Tuning the mean nearest-neighbour distance of Hf2Ti2CN3 (R3m) by biaxial strain in the (0001) plane

To find the biaxial strain in the (0001) plane giving Hf2Ti2CN3 (R3m) a mean nearest-neighbour distance of 2.2086 Å (tolerance 0.0020 Å), a series of PBE calculations was run in VASP. Only the settings -1, 0, +1 and +2 % can be run.

At 0 %, the calculated value is 2.1977 Å. The last value is too low. Because stretching a crystal usually moves its atoms apart, the search moves to +2 %. The result there is 2.2189 Å. A straight line through the last two points meets the target at about +1.0 %, so the next run is at +1 %, the nearest available setting. It gives 2.2084 Å. The result is within the tolerance, so no further runs are needed. Total: three runs.